The question is at which pressure the mean nearest-neighbour distance of CaPd2 (cubic Laves) reaches 2.839 Å, within 0.003 Å. This is answered by calculations with PBE in VASP. Apart from 0, 1.5, 3, 4.5 and 6 GPa, no settings are accessible to the runs.

A first calculation was made at 3 GPa, giving 2.866 Å. The value so far is too high. Since pressure usually brings the atoms closer together, the next run uses 4.5 GPa, which gives 2.853 Å. A straight line through the last two runs reaches the target at about 6.1 GPa. The nearest available setting is 6 GPa, which gives 2.841 Å. That lies within the tolerance, and no further runs were needed.

The runs are summarized in the following table, in chronological order.

```json
[
  {"pressure (GPa)": 3, "mean nearest-neighbour distance (Å)": 2.866},
  {"pressure (GPa)": 4.5, "mean nearest-neighbour distance (Å)": 2.853},
  {"pressure (GPa)": 6, "mean nearest-neighbour distance (Å)": 2.841}
]
```